I want to find the biaxial strain in the (001) plane at which Al2InAs2N (I-4m2) has a density of 4.663 g/cm³, to within 0.005 g/cm³. The runs use PBE in CP2K. For reference, the settings that can be run are -1, 0, +1 and +2 %. Values in between cannot be computed directly.

The run at +1 % comes out at 4.627 g/cm³. The value so far is too low. Since stretching a crystal usually lowers its density, the next run moves to -1 %, which gives 4.697 g/cm³.

A straight line through the last two runs reaches the target at about 0.0 %. The nearest available setting is 0 %, which gives 4.661 g/cm³. The target of 4.663 g/cm³ is now met within the tolerance, so the search ends after three runs.